Among 11 crystals that contain tellurium, we look for one whose maximum zone-centre phonon frequency without LO shift is 293 cm⁻¹, to within 20 cm⁻¹. Each candidate is calculated separately with LDA, using VASP.

The following table gives the mean nearest-neighbour distance for each candidate, as obtained in earlier calculations.

| candidate | structure | mean nearest-neighbour distance (Å) |
|---|---|---|
| Mg3SiTe | Pmmm | 2.606 |
| Th2TeN2 | I4/mmm | 2.562 |
| HgTe | zinc blende | 2.795 |
| WTeSe | P-6m2 | 2.613 |
| HgZnTe2 | R3m | 2.654 |
| ZnCdHgTe3 | Imm2 | 2.701 |
| Mg3Te2Se | P3m1 | 2.652 |
| Cd3HgTe2Se2 | Pmm2 | 2.683 |
| CdPbTeSe | R3m | 2.919 |
| Zn3Hg2Te4Se | Imm2 | 2.617 |
| Hg4Te3Se | P-43m | 2.714 |

In earlier results for crystals that contain tellurium, crystals whose mean nearest-neighbour distance is larger mostly have a maximum zone-centre phonon frequency without LO shift that is lower. This gives us a reasonable order in which to try the candidates.

1. The first candidate is HgTe, and its maximum zone-centre phonon frequency without LO shift comes out as 116 cm⁻¹.
2. Since the value is too low, the next candidate should have a smaller mean nearest-neighbour distance. We take Cd3HgTe2Se2, with 2.683 Å, which gives 186 cm⁻¹.
3. The result is below the target. We therefore choose a candidate with a smaller mean nearest-neighbour distance, namely WTeSe at 2.613 Å, and obtain 298 cm⁻¹.

The result lies within the tolerance, which makes this the crystal sought. No further candidates need to be checked.